Using revTPSS in VASP 6.6.1, we calculated the density of states near the Fermi level of one candidate at a time, looking among 11 crystals that contain tellurium for a value of 0.239 states/eV per atom within 0.010 states/eV per atom. The structures used here had first been relaxed with a different method, PBE+D3(BJ). We already had the mean atomic mass for all candidates, as shown in the table.

| candidate | mean atomic mass (u) |
|---|---|
| MoSnTe2Se2 (P3m1) | 105 |
| NiTe2 (P6_3/mmc) | 105 |
| HfTe2 (CdI2 type) | 145 |
| TaSnTe2S2 (P-6m2) | 103 |
| ZrSnTe4 (P3m1) | 120 |
| LaLuTe6 (Amm2) | 135 |
| TaWTe2S2 (P-6m2) | 114 |
| HfSnTe4 (P-3m1) | 135 |
| TaMoTe2S2 (P-6m2) | 99 |
| TaNbTe2S2 (P-6m2) | 99 |
| ReTeS (R3m) | 115 |

Earlier data on crystals that contain tellurium showed a higher mean atomic mass mostly paired with a lower density of states near the Fermi level. The next candidate was chosen with this in mind.

The search started with MoSnTe2Se2. Its density of states near the Fermi level was 0.310 states/eV per atom.

The last value exceeded the target, so TaWTe2S2, with its higher mean atomic mass of 114 u, was calculated next, giving 0.604 states/eV per atom.

The rule of thumb failed for TaWTe2S2, whose result moved away from the target. Since mean atomic mass evidently did not settle the matter alone, we carried on. Since the last result was too high, a candidate with a higher mean atomic mass was taken. For LaLuTe6 (135 u), 0.232 states/eV per atom was obtained.

This crystal met the target within the tolerance, and the search ended after three runs.